Finding a crystal with a target maximum zone-centre phonon frequency without LO shift among crystals of space group P4/nmm

I looked for a crystal among 10 crystals of space group P4/nmm whose maximum zone-centre phonon frequency without LO shift is 298 cm⁻¹ to within 20 cm⁻¹, computing one at a time with PBEsol in VASP.

The bulk modulus of every candidate is already known from previous calculations:

```
candidate  bulk modulus (GPa)
HfAg                    133.4
BaIF                     33.8
YScN2                   183.2
ZrAl2Cu                 109.2
HfTaC2                  299.1
MoSiGe                  196.7
BaBrF                    43.4
SrZnNF                   86.2
CaAgTeF                  60.1
LaMgBN                   99.7
```

Earlier results for crystals of space group P4/nmm show that a higher bulk modulus mostly goes with a higher maximum zone-centre phonon frequency without LO shift, which guides the choice here.

Starting with BaBrF: 263 cm⁻¹.

Too low. A higher bulk modulus should help, so the next candidate is CaAgTeF, with a bulk modulus of 60.1 GPa. It gives 268 cm⁻¹.

By a linear estimate the target needs a bulk modulus of about 160.3 GPa. I ran YScN2 (183.2 GPa), the nearest remaining, and got 610 cm⁻¹.

A linear estimate from the last two points gives a bulk modulus of about 70.9 GPa. SrZnNF (86.2 GPa) is nearest and gives 436 cm⁻¹.

The search stops here with no candidate found. Both the data so far and the guiding rule point to a bulk modulus between 60.1 GPa and 86.2 GPa. No untried crystal has one in that range. The closest after four runs was the value for CaAgTeF, 268 cm⁻¹.